Finding a crystal with a given maximum zone-centre phonon frequency without LO shift among crystals of space group Pm-3m

Among 10 crystals of space group Pm-3m, we look for one whose maximum zone-centre phonon frequency without LO shift equals 177 cm⁻¹ to within 20 cm⁻¹. The maximum zone-centre phonon frequency without LO shift is calculated with PBEsol in VASP 6.6.1, one candidate after another. Earlier calculations provide the bulk modulus for each of the candidates, and we collect these values in the table that follows.

| candidate | bulk modulus (GPa) |
|---|---|
| Sr3SbN | 50 |
| Ca3SnSe | 38 |
| CaB6 | 153 |
| Lu3TlC | 93 |
| Ba3GeO | 42 |
| Ca3AsI3 | 33 |
| Sc3InN4 | 204 |
| Ba4Te3Se | 34 |
| Sc4C3N | 174 |
| GaFe3C | 251 |

Earlier results for crystals of space group Pm-3m show that those with a higher bulk modulus mostly have a higher maximum zone-centre phonon frequency without LO shift, and this guides our choice among the candidates. Beginning with GaFe3C, we find a maximum zone-centre phonon frequency without LO shift of 699 cm⁻¹. As the last result is too high, we pick Lu3TlC, whose bulk modulus of 93 GPa is lower, and find 386 cm⁻¹. This is too high, so a crystal with a lower bulk modulus is chosen next: Sr3SbN, with a bulk modulus of 50 GPa. It gives 239 cm⁻¹. Since the result is too high, Ba4Te3Se comes next. Its bulk modulus of 34 GPa is lower. The calculation gives 113 cm⁻¹. If we draw a straight line through the last two results, the target falls at a bulk modulus of roughly 42 GPa. The closest remaining candidate is Ba3GeO, at 42 GPa, which yields 192 cm⁻¹. The result lies close enough to the target of 177 cm⁻¹, and this crystal is therefore the one sought.